We search for the biaxial strain in the (001) plane that brings the strain normal to the plane of RuSi (CsCl type) to 0.5 % within 0.1 %, using AM05+SOC in VASP. The available runs cover -1.6, -0.8, +0.8 and +1.6 % and no settings in between.

We start at -1.6 % and obtain 1.0 %. The current result is too high, and a crystal that is stretched in a plane usually gets thinner across it. The search therefore tries +0.8 % next and obtains -0.4 %.

From the last two runs, a linear estimate gives about -0.74 %. The closest setting is -0.8 %, and it gives 0.5 %. That result meets the tolerance, and the search ends after three runs.